Which strain along [010] under uniaxial stress gives K6Si2O7 (P2_1/c) a volume per atom of 16.90 Å³? The tolerance is 0.01 Å³. Runs with PBEsol in the unnamed code settle this. Runs are available only at the following settings: 0, +0.8, +1.6 and +2.4 %.

Run one is at 0 %. It gives 16.85 Å³. The result up to now is too low. The relevant fact is that stretching a crystal usually gives it more volume. This points toward +1.6 %. At +1.6 % the value is 16.94 Å³. A straight line through the two latest points reaches the target at roughly +0.89 %. The setting +0.8 % comes closest. The run there gives 16.90 Å³. This is close enough to the target. No further runs are needed.